This study seeks the pressure that brings the volume per atom of BaSrZr2O6 (P4/mmm) to 14.382 Å³, within 0.020 Å³, by means of PBEsol calculations with Quantum ESPRESSO. Runs could be performed exclusively at 0, 1.5, 3, 4.5 and 6 GPa, and no intermediate settings were considered.

We begin at 4.5 GPa, which gives 14.007 Å³. The current value is too low. As pressure lowers the volume per atom, the appropriate next setting is 3 GPa, for which the calculation returned 14.126 Å³.

A linear estimate from the last two runs gives about -0.2 GPa. The nearest setting that can be used is 0 GPa, yielding 14.375 Å³. The result agrees with the target of 14.382 Å³ within the tolerance, which concludes the search.